Search over pressure for a given volume per atom of Zn2CdHg3O6 (P3m1)

Using GPAW 26.7.0 with r2SCAN, a series of runs is made to locate the pressure at which the volume per atom of Zn2CdHg3O6 (P3m1) matches 14.393 Å³ to within 0.080 Å³. It should be borne in mind that the workflow permits runs at 0, 3, 6, 9 and 12 GPa alone.

The search begins at 0 GPa, where the value is 15.206 Å³.

The value so far is too high. Since pressure lowers the volume per atom, the next setting lies on the side this indicates, and 3 GPa gives 14.749 Å³.

The last two points, joined by a straight line, meet the target at around 5.3 GPa. Taking the nearest available setting, 6 GPa, the result is 14.344 Å³.

This is within tolerance of the target, so the search ends here.